The question addressed here is which strain along [1-100] under uniaxial stress gives HgCdSe2 (P3m1) a volume per atom of 30.24 Å³, with a tolerance of 0.02 Å³. The answer is obtained from PET-OMat-S calculations in UPET. Calculations are available only at the following settings: -1.5, -0.75, 0, +0.75 and +1.5 %.

The search begins at 0 %, where the result is 30.38 Å³. The present value is too high. As stretching a crystal usually gives it more volume, the appropriate next setting is -0.75 %. The calculation at this setting gives 30.31 Å³. On a linear estimate from the last two runs, the target lies near -1.50 %. The closest setting available is -1.5 %, and the result there is 30.23 Å³. As this lies within the tolerance, the search terminates here.